# Screening films that contain zinc for a prescribed electron affinity

The question to be answered is which of 10 films that contain zinc has an electron affinity of 3.81 eV, within 0.03 eV. The electron affinity is calculated for one candidate at a time with PBEsol in VASP 6.6.1. The band gap of each candidate is known from earlier calculations and is listed in the table below.

```
candidate	crystal structure	film	band gap (eV)
ZnBe3O4(110)	Amm2	6.4 Å	2.49
ZnSiP2(11-20)	P3m1	3.7 Å	1.55
MgZnO2(11-20)	–	8 Å, Mg at the surface	0.90
Mg10Zn3Sn2O15(100)	–	13 Å, Sn at the surface	0.88
ZnTe(10-10)	–	7 Å, Te at the surface	1.77
Mg2ZnHgSe4(010)	Cm	4.2 Å	2.34
Mg2ZnO3(001)	C2/m	5.7 Å	2.00
MgZn5O6(100)	C2	4.8 Å	1.78
ZnCdHgSe3(11-20)	P3m1	6.3 Å	1.26
Zn4HgS5(11-20)	R3m	7.7 Å	1.84
```

Among films that contain zinc, a larger band gap has mostly been found to go with a smaller electron affinity. The choice of candidates is guided accordingly.

The first candidate chosen is ZnCdHgSe3(11-20). Its electron affinity is calculated as 4.28 eV.

The value lies above the target. A candidate with a larger band gap is therefore needed, and Mg2ZnO3(001), with 2.00 eV, is calculated, giving 3.81 eV.

The crystal sought has thus been found, after two runs.